Searching crystals of space group C2 for a crystal with a wanted minimum direct gap

We search 13 crystals of space group C2 for one with a minimum direct gap of 4.696 eV (to within 0.200 eV), calculating candidates one by one with PBEsol in GPAW 26.7.0. We used structures previously relaxed at the PBE level. The table below gives the known mean atomic mass of every candidate.

```
candidate  mean atomic mass (u)
Sb2AsPO8                     40
Si2SnCO8                     26
Zn2GeP2I2                    74
SiSn2CO8                     34
ScB3O6                       17
CdHgS2                       94
NaYC2O6                      23
GePb2O6                      65
Na4ZrCO6                     24
LaYSi2O7                     36
SiGe3O8                      31
YInSi2O7                     34
CdHg5Te6                    157
```

In earlier results for crystals of space group C2, candidates with a higher mean atomic mass were mostly those with a smaller minimum direct gap. This informs which one we try next. The first result, for SiGe3O8, is 3.558 eV. The value is too low, and NaYC2O6, having a lower mean atomic mass of 23 u, is therefore examined. It gives 4.617 eV. That matches the target of 4.696 eV, so this is the crystal sought.